### Rb6BiAs (P4/mmm): the pressure that gives the wanted band gap

At which pressure does the band gap of Rb6BiAs (P4/mmm) come to 0.251 eV, within 0.040 eV? This is determined with PBE in Quantum ESPRESSO. Calculations are available for 0, 1.5, 3, 4.5 and 6 GPa only.

The first calculation, at 4.5 GPa, results in 0.710 eV. Too high a value is obtained, so a second run is made at 3 GPa to establish the direction. The result is 0.502 eV. A linear estimate from the last two runs places the target at about 1.2 GPa, so the nearest available setting, 1.5 GPa, is used. It gives 0.269 eV. The target of 0.251 eV is met within the tolerance, and the search is stopped.

For reference, the runs are collected below in chronological order.

| pressure (GPa) | band gap (eV) |
|---|---|
| 4.5 | 0.710 |
| 3 | 0.502 |
| 1.5 | 0.269 |